Finding a crystal with a given mean nearest-neighbour distance among crystals of space group Pmm2

Which of 12 crystals of space group Pmm2 has a mean nearest-neighbour distance of 2.466 Å, within 0.020 Å? The mean nearest-neighbour distance is calculated for one candidate at a time with LDA in VASP 6.6.1.

The following table shows each candidate with its known mean atomic mass.

```
candidate,mean atomic mass (u)
Al2B2AsPN2,26.19
VWC2,64.70
ZrTi3Si4,43.40
KLaTi2O6,36.97
TiTaW2Si4,88.60
KLaZr2O6,45.64
Co2CuAg,72.32
KLaHf2O6,63.10
BaZr2PbO6,62.30
Hf3VO8,59.53
InAg2Sb,113.08
Ni3Pd,70.62
```

The choice is guided by earlier results for crystals of space group Pmm2. In these, the crystals with a higher mean atomic mass mostly also have a larger mean nearest-neighbour distance.

Candidate 1 is Al2B2AsPN2, with a calculated mean nearest-neighbour distance of 1.828 Å. This is too low, so the next candidate should have a higher mean atomic mass. We take Co2CuAg, whose mean atomic mass is 72.32 u. It gives 2.461 Å. The result lies within the tolerance around the target, which makes this crystal the answer to the search.